We ask at which pressure the lattice parameter a of Al2CoNi (P2_1) reaches 4.536 Å, within 0.005 Å, and answer with PET-OMat-S calculations in UPET. Runs are available at 0, 3, 6 and 9 GPa and at no other setting.

Our first run uses 0 GPa and returns 4.602 Å. The value so far is too high. Since pressure usually shortens the lattice parameters, the search moves to 3 GPa, which gives 4.573 Å.

A straight line through the last two runs reaches the target at about 6.8 GPa. The nearest available setting, 6 GPa, gives 4.546 Å. The step helps but not enough. A run further on, at 9 GPa, returns 4.522 Å. The search ends without a suitable setting. The target of 4.536 Å lies between the results for 6 GPa and 9 GPa, which are neighbours, but neither falls within the tolerance. The closest is 6 GPa, with 4.546 Å, and a straight line between the two results reaches the target at about 7.3 GPa.